This entry determines, by calculations with PBE in the unnamed code, the isotropic strain that brings the shortest interatomic distance of KTaO3 (cubic perovskite) to 1.975 Å within 0.003 Å. The settings open to calculation are restricted to -3, -2.4, -1.8, -1.2, -0.6 and 0 %.

A first run at 0 % gives 2.012 Å. The value so far is too high. Since stretching the lattice lengthens the bonds, the next setting is -1.2 %, which gives 1.988 Å. A linear estimate from the last two results places the target near -1.85 %. The closest setting that can be used is -1.8 %, which yields 1.976 Å. This falls within the tolerance of the target, so the search ends.